This section searches 10 crystals of two elements for a density of states near the Fermi level of 0.51 states/eV per atom, with a tolerance of 0.02 states/eV per atom. The density of states near the Fermi level is calculated for each candidate in turn, with LDA in ABINIT 10.8.3. Structural relaxation was done beforehand with PBEsol, a different method from that of the calculations themselves. The table below gives the mean atomic mass of every candidate, which is known in advance.

```
candidate  structure  mean atomic mass (u)
TiN        NiAs type                  30.9
HfNi            Cmcm                 118.6
ReW3            Immm                 184.4
NiB             Cmcm                  34.8
SnS         P4_2/mmc                  75.4
TiSi            Pnma                  38.0
AgC6          P6/mmm                  25.7
MgH2        fluorite                   8.8
SnP        rock salt                  74.8
BaSi2      CdI2 type                  64.5
```

Earlier results for crystals of two elements show that those with a higher mean atomic mass mostly have a higher density of states near the Fermi level. This guides the choice of the next candidate.

First, SnP is calculated. Its density of states near the Fermi level is 0.31 states/eV per atom. Too low, so HfNi is tried next, with a higher mean atomic mass of 118.6 u. Its result is 0.62 states/eV per atom. The result is above the target. The next candidate, SnS, has a lower mean atomic mass of 75.4 u and gives 0.50 states/eV per atom. With this result the target is met, and the search among the crystals is complete.